Find, with r2SCAN in the unnamed plane-wave code, the biaxial strain in the (110) plane that gives NiSi2 (fluorite) a Fermi velocity of 6.595 ×10⁵ m/s within 0.009 ×10⁵ m/s. Runs can be made at 0, +0.75, +1.5 and +2.25 % only.

Start at +0.75 %, which gives 6.616 ×10⁵ m/s. Too high, but which way to go is not yet known. At 0 %: 6.645 ×10⁵ m/s. The last two runs, joined by a straight line, point to about +1.29 %. At +1.5 %, the closest available, the result is 6.569 ×10⁵ m/s. Neither +0.75 % nor +1.5 %, adjacent settings whose results straddle 6.595 ×10⁵ m/s, is within the tolerance. The nearer result is that of +0.75 %, 6.616 ×10⁵ m/s, and interpolating between the two gives roughly +1.09 %.